This search runs through 13 films that contain iridium one at a time, calculating the surface energy with PBE in CP2K 2026.2, until one gives 0.840 J/m² within 0.070 J/m².

Each candidate has a mean nearest-neighbour distance from earlier calculations. These are listed below.

| candidate | crystal structure | film | mean nearest-neighbour distance (Å) |
|---|---|---|---|
| AlIr(11-20) | R-3m | 5.6 Å | 2.54 |
| PdIrSi2(100) | Pmn2_1 | 7.0 Å | 2.36 |
| TiIrSi2(010) | P2_1/m | 6.0 Å | 2.43 |
| Pd2Ir(010) | Cmmm | 17.4 Å | 2.71 |
| TiIr2WO8(010) | Immm | 9.7 Å | 1.93 |
| PdIrGe(100) | P4/nmm | 9.7 Å | 2.48 |
| PtIrSi2(010) | P2_1/m | 5.3 Å | 2.37 |
| LaIr2As2(100) | P4/nmm | 8.7 Å | 2.60 |
| IrRu(11-20) | WC type | 8.2 Å | 2.60 |
| TiIrO4(010) | Cmmm | 9.7 Å | 1.94 |
| PdIr(110) | P4/mmm | 5.8 Å | 2.69 |
| PtIr3(010) | Pmmn | 7.7 Å | 2.68 |
| NiPd2IrGe2(010) | P2_1/m | 5.7 Å | 2.45 |

For films that contain iridium, earlier results link a larger mean nearest-neighbour distance to a higher surface energy in most cases. Candidates are chosen with this in mind. For Pd2Ir(010), the first candidate, the surface energy is 2.441 J/m². This is too high, so the next candidate has a smaller mean nearest-neighbour distance: TiIrO4(010), with 1.94 Å. It gives 0.869 J/m². The crystal meets the criterion, so no further candidate is needed. Total: two runs.